Question: which thickness of a film with (010) faces brings the minimum direct gap of Zn4SeS3 (Cm) to 2.46 eV, within 0.04 eV? We use LDA calculations in CP2K to find out. The crystal structures were relaxed beforehand with another method, PBEsol. Pick the setting from this list: 3.8, 5.8, 7.7 and 9.6 Å. Other values cannot be run.

At 9.6 Å, the first run gives 2.34 eV.

The first run used the setting at one end of the range, and its value is too low. Only settings on one side are left. The next run uses 5.8 Å. It gives 2.59 eV.

The target lies between the results at 5.8 Å and 9.6 Å. So we try 7.7 Å, which lies between them. The result is 2.48 eV.

We are close enough to 2.46 eV now, so we stop. In total we made three runs.

The next table shows every run described above, in order.

| thickness (Å) | minimum direct gap (eV) |
|---|---|
| 9.6 | 2.34 |
| 5.8 | 2.59 |
| 7.7 | 2.48 |